At which pressure would the mean nearest-neighbour distance of Rh (fcc) come to 2.637 Å, within 0.003 Å? We answered this with PBEsol runs in Quantum ESPRESSO. Runs were possible only at 0, 5, 10, 15 and 20 GPa.

At 10 GPa, the first result was 2.647 Å. The value was too high. Since pressure usually brings the atoms closer together, the next run used 15 GPa, which gave 2.635 Å. The value was within the tolerance, which ended the search. Interpolating between runs, exactly 2.637 Å would have been reached at about 14.17 GPa.